Target surface energy: candidates among films with (001) faces that contain tin

The task is to find a surface energy of 0.70 J/m², within 0.06 J/m², among 10 films with (001) faces that contain tin. Candidates are calculated one at a time using PBEsol in GPAW.

Below is the mean nearest-neighbour distance of each candidate, as obtained in earlier calculations.

```
candidate	crystal structure	film	mean nearest-neighbour distance (Å)
MgSn2O5(001)	Cmcm	5.1 Å	1.96
AuSn2(001)	I4/mmm	6.5 Å	2.96
AgAu2Sn(001)	Cmcm	9.9 Å	2.89
CdSnO3(001)	Pnma	8.2 Å	2.09
SnTe(001)	rock salt	18.9 Å	3.00
Ge2SnO6(001)	C2/c	5.3 Å	1.80
SnC(001)	Pnnm	5.3 Å	1.80
Sn(001)	I4_1/amd	8.7 Å	2.96
SnF2(001)	P4_12_12	10.2 Å	2.09
SnO2(001)	rutile	6.4 Å	1.98
```

The choice is guided by earlier results for films with (001) faces that contain tin: where the mean nearest-neighbour distance is larger, the surface energy is mostly lower.

The first candidate is SnC(001), and its surface energy comes out as 0.84 J/m².

To bring the value down, the next candidate has a larger mean nearest-neighbour distance. This is MgSn2O5(001) at 1.96 Å, giving 1.93 J/m².

MgSn2O5(001) did not follow the expected trend: its result lies further from the target. Other factors besides the mean nearest-neighbour distance matter, and the search continues. Since the value is above the target, we turn to SnTe(001), with a larger mean nearest-neighbour distance of 3.00 Å. It returns 0.24 J/m².

The result falls short of the target. We move to a smaller mean nearest-neighbour distance and take AuSn2(001) (2.96 Å), which yields 0.37 J/m².

The value is short of the target, so we pick AgAu2Sn(001), whose mean nearest-neighbour distance is smaller at 2.89 Å. The calculation gives 0.66 J/m².

The result is close enough to 0.70 J/m², and this crystal completes the search.